# Share of Al replaced by Zn as a route to a target lattice parameter c in Al2CuIr (P4/mmm)

Calculations with CHGNet 0.3.0 in the chgnet package are used to find the share of Al replaced by Zn at which Al2CuIr (P4/mmm) has a lattice parameter c of 5.79 Å. A deviation of up to 0.01 Å is accepted. The available settings are 0, 6.25, 12.5 and 25 %, and no others can be run.

A first run at 25 % gives 5.74 Å. The first result, from a setting at the edge of the range, falls short of the target. What is left lies on one side of that setting. The run with 12.5 % follows, and its result is 5.75 Å. The change was in the right direction but too small. Continuing to 6.25 % gives 5.77 Å. The target is still ahead in the same direction. The next run is at 0 %. It gives 5.79 Å. That lies within the tolerance around the target of 5.79 Å. The search stops here.